### Finding a crystal with a given density among crystals that contain calcium

Among 14 crystals that contain calcium, we look for a density of 8.28 g/cm³ within 0.10 g/cm³. Candidates are run one after another with PBEsol in the unnamed code. Known values of mean atomic mass for all candidates:

<table>
<tr><th>candidate</th><th>mean atomic mass (u)</th></tr>
<tr><td>BaCaLi2Bi2 (P-3m1)</td><td>102</td></tr>
<tr><td>CaNiH3 (cubic perovskite)</td><td>20</td></tr>
<tr><td>CaMnBi2 (P4/nmm)</td><td>128</td></tr>
<tr><td>CaCu2Ge2 (I4/mmm)</td><td>62</td></tr>
<tr><td>CaSn3S4 (Pm-3m)</td><td>66</td></tr>
<tr><td>Ca2Zn5Ni5 (P-3m1)</td><td>58</td></tr>
<tr><td>Ca3SiS (Imma)</td><td>36</td></tr>
<tr><td>BaCaTi2O6 (I-42m)</td><td>37</td></tr>
<tr><td>CaGaC (P4/nmm)</td><td>41</td></tr>
<tr><td>Ca3Ta2O8 (R-3m)</td><td>47</td></tr>
<tr><td>CaRh2O6 (P-31m)</td><td>38</td></tr>
<tr><td>Ca2ClF3 (R3m)</td><td>29</td></tr>
<tr><td>BaCaTi2O6 (Fm-3m)</td><td>37</td></tr>
<tr><td>CaHgH3 (R3c)</td><td>49</td></tr>
</table>

Guiding the search is a trend seen earlier in crystals that contain calcium, whose members with a higher mean atomic mass mostly show a higher density. For CaCu2Ge2, the first candidate, the result is 6.14 g/cm³. Too low. Moving to a higher mean atomic mass, we try BaCaLi2Bi2 (102 u) and get 5.94 g/cm³. The result of BaCaLi2Bi2 moved away from the target, against the rule of thumb, so mean atomic mass is not all that counts. The search continues. Since the result falls short, the next pick has a higher mean atomic mass: CaMnBi2 at 128 u, yielding 8.25 g/cm³. Here the search ends, since this is the crystal that was looked for.